To find the biaxial strain in the (0001) plane for which the density of Zr3HfSe8 (P-3m1) equals 6.010 g/cm³ within 0.010 g/cm³, we run a series of PET-OMat-S+D3(BJ) calculations in UPET. We can run calculations at -0.8, 0, +0.8 and +1.6 %, and at no other settings.

We start at +0.8 %, which gives 6.084 g/cm³. It is well established that stretching a crystal usually lowers its density. With the current value too high, the sensible next choice is +1.6 %, and it yields 6.012 g/cm³. This is close enough to the target of 6.010 g/cm³, within the tolerance, and the search ends after two runs.